The mean nearest-neighbour distance of PbZrO3 (Amm2) is to reach 2.1205 Å, within 0.0009 Å, by a suitable choice of biaxial strain in the (001) plane. Calculations with LAK in VASP find it. The search is restricted to -1.6, -0.8, 0, +0.8 and +1.6 %, since no other settings can be run.

Run 1, at 0 %, gives 2.1137 Å. Because stretching a crystal usually moves its atoms apart, a result that is too low calls for +0.8 % next. It gives 2.1186 Å.

Right direction, but not far enough. Going on to +1.6 % gives 2.1232 Å. Between +0.8 % and +1.6 % the result passes 2.1205 Å, but no available setting lies within the tolerance. Best: +0.8 %, giving 2.1186 Å. A straight line through the two results gives about +1.13 % for 2.1205 Å.